Finding a given effective hole mass among crystals of three elements

The question is which of 12 crystals of three elements has an effective hole mass of 0.36 mₑ, within 0.09 mₑ. The effective hole mass is calculated with rev-vdW-DF2 in CP2K 2026.2, one candidate at a time. The crystal structures used here had been relaxed beforehand with r2SCAN+D3(BJ).

For each candidate the minimum direct gap is already known from earlier calculations, and these values are collected in the following table.

\begin{tabular}{lrr}
\hline
candidate & structure & minimum direct gap (eV) \\
\hline
HfSeS & P2\_1/m & 0.9 \\
Hf2Se3S & P3m1 & 1.3 \\
HfSeS & C2/m & 0.6 \\
W2Se3S & C2/m & 1.4 \\
Mo2TeS3 & Cm & 1.3 \\
W2SeS3 & Cm & 1.6 \\
Mo3TeSe5 & Cm & 1.3 \\
WMo2Se6 & Cm & 1.5 \\
Sn2SeS3 & P3m1 & 1.1 \\
Ge2H2O3 & R-3 & 4.6 \\
Si2H2O3 & R-3 & 6.3 \\
MoTeSe & P6\_3mc & 1.2 \\
\hline
\end{tabular}

For crystals of three elements, earlier calculations indicate that where the minimum direct gap is larger, the effective hole mass is mostly larger as well. This trend steers the search.

The crystal Sn2SeS3 comes first, and its effective hole mass turns out to be 0.47 mₑ.

Since the result lies above the target, the next candidate should have a smaller minimum direct gap. The crystal HfSeS (P2_1/m), with 0.9 eV, gives 0.30 mₑ.

The value is close enough to the target of 0.36 mₑ, so the search ends with this crystal.